# The biaxial strain in the (100) plane at which Cu2SiSe3 (Cc) attains a specified onset of strong absorption

The aim is to find the biaxial strain in the (100) plane at which Cu2SiSe3 (Cc) attains an onset of strong absorption of 1.124 eV (tolerance 0.020 eV). Calculations with PBEsol in VASP 6.6.1 are used to answer this. The runs were restricted to 0, +1.5, +3 and +4.5 %, and no other settings can be evaluated.

The run at 0 % returns 1.268 eV.

An extreme setting was used for the first run, and the resulting value exceeded the target. The remaining settings all lie on one side of it. Of these, +1.5 % came next and gave 1.136 eV. With this result inside the tolerance, the search stops.